## Locating the strain along [0001] under uniaxial stress at which ZrMoN2 (P-6m2) attains a given mean nearest-neighbour distance

The aim was to find the strain along [0001] under uniaxial stress for which ZrMoN2 (P-6m2) has a mean nearest-neighbour distance of 2.190 Å, to a tolerance of 0.001 Å. Calculations were carried out with PET-MAD-S 1.6 in UPET. Runs are available at -1.2, 0, +1.2 and +2.4 % and at no other settings.

At 0 %, the initial run gave a value of 2.196 Å. The next setting, -1.2 %, was selected on physical grounds: the value so far was too high, and stretching a crystal usually moves its atoms apart. This run gave 2.190 Å. With this value inside the tolerance, the search was concluded.